The following runs, performed with SevenNet-l3i5 in SevenNet, seek the biaxial strain in the (001) plane that brings the density of Hf2PdH2 (I4/mmm) to 12.069 g/cm³, with a tolerance of 0.010 g/cm³. Calculations are available only at the following settings: -1.5, 0, +1.5 and +3 %.

At 0 %, the initial calculation yields 12.212 g/cm³. So far the result is too high. It is known that stretching a crystal usually lowers its density. The search therefore moves to +3 %, which yields 12.068 g/cm³. This lies within the tolerance around the target of 12.069 g/cm³, and the search ends after two runs.